The task is to find the biaxial strain in the (0001) plane at which MgZnSn2O6 (R3) has a density of 6.39 g/cm³, to within 0.02 g/cm³. Calculations with rigid-ion Morse, run in LAMMPS 22 Jul 2025, are used for this. The setting can take only the values -2.4, -1.2, 0, +1.2 and +2.4 %, and each run uses one of these.

We begin at 0 %, which yields 6.20 g/cm³. The current value is too low, and stretching a crystal usually lowers its density. Accordingly, −2.4 % is chosen next. It gives 6.39 g/cm³. This meets the target of 6.39 g/cm³ within the tolerance. The search is complete.